# Dependence of the band gap of Zn5CdSeS5 (P3m1) on biaxial strain in the (10-10) plane

The question addressed is at which biaxial strain in the (10-10) plane the band gap of Zn5CdSeS5 (P3m1) comes to 1.305 eV, within 0.005 eV. It is answered with PBEsol+D3(BJ) calculations in SIESTA. All structures had previously been relaxed using PBE. Calculations can be carried out at -1.6, -0.8, 0, +0.8 and +1.6 % and at no other settings.

A first run is made at 0 % and gives 1.286 eV.

The value falls short of the target. Since the direction is not known from a single run, a second run is made at +0.8 %, giving 1.193 eV.

As the result moved away from the target, the next run is placed on the other side, at -0.8 %, where 1.303 eV is obtained.

With this, 1.305 eV is reached within the tolerance, and no further setting is tried.